Below, 12 crystals of three elements are examined one at a time until one has a volume per atom within 0.800 Å³ of 34.922 Å³. Each volume per atom is calculated with MACE-MPA-0+D3(BJ) in MACE.

Each candidate's mean atomic mass is known in advance and appears in the table below.

| candidate | mean atomic mass (u) |
|---|---|
| LaYO3 (C2/m) | 55 |
| LaNbO4 (C2/c) | 49 |
| AlHO2 (Pnma) | 15 |
| HgZnTe2 (R3m) | 130 |
| HgCdTe2 (Cm) | 142 |
| LaScO3 (I4/mcm) | 46 |
| Sc2TeSe2 (R3m) | 75 |
| CdGeAs2 (I-42d) | 84 |
| SiTeO4 (Cmmm) | 37 |
| KCuO (I4/mmm) | 40 |
| Ga4TeSe3 (Cm) | 80 |
| LuGaO3 (R-3c) | 59 |

The choice is guided by what earlier results show for crystals of three elements: where the mean atomic mass is higher, the volume per atom is mostly larger as well.

For the first candidate, Sc2TeSe2, the volume per atom comes out as 24.317 Å³.

Since the value falls short of the target, HgCdTe2 was taken next because of its higher mean atomic mass of 142 u. The result is 35.216 Å³.

This crystal meets the target of 34.922 Å³, and the search stops after two runs.